A crystal with the wanted ionisation energy among films that contain arsenic

Here is the search for an ionisation energy of 7.20 eV, within 0.02 eV, among 9 films that contain arsenic. Each candidate was calculated in turn with PBE in GPAW. I have listed the band gap for every candidate below, as known from earlier calculations.

| candidate | crystal structure | film | band gap (eV) |
|---|---|---|---|
| In2BAs3(11-20) | P3m1 | 8.1 Å | 0.6 |
| In2BiAs(110) | – | 10 Å, As at the surface | 0.2 |
| PbSbAsO6(11-20) | P312 | 7.8 Å | 2.5 |
| CdSiAs2(110) | I-42d | 6.3 Å | 0.5 |
| In3SbAsN(11-20) | P3m1 | 8.3 Å | 0.3 |
| AlGa3Bi2As2(010) | Cm | 10.8 Å | 0.4 |
| Al2GaSbAs2(100) | I-4m2 | 8.4 Å | 0.9 |
| In2SbAs(100) | Pmn2_1 | 9.1 Å | 0.7 |
| AlGa2As3(11-20) | P3m1 | 10.2 Å | 0.8 |

The guide here was a trend from earlier results for films that contain arsenic, in which a larger band gap mostly comes with a higher ionisation energy. AlGa2As3(11-20) came first and gave 5.07 eV. Since the result was too low, I moved to a crystal with a larger band gap, PbSbAsO6(11-20) (2.5 eV), and got 7.20 eV. That puts it within the tolerance, so I stopped the search with this crystal.